In this exercise we ask at which pressure the change in volume per atom of AlFeBi2O6 (P4/mmm) reaches −2.892 %, within 0.100 %. We answer it with PBEsol calculations in the unnamed plane-wave code. Keep in mind that results can be obtained for 1.5, 3, 4.5 and 6 GPa only, so those are the settings we can check.

At 1.5 GPa, the first calculation gives −0.749 %.
We began at one end of the range and got a value above the target. The search can only continue in one direction now. Trying 4.5 GPa gives −2.168 %.
Drawing a straight line through the last two points, we expect the target near 6.0 GPa. We run the closest setting, 6 GPa, and get −2.829 %.
The result falls within the tolerance, so the search is finished after three runs.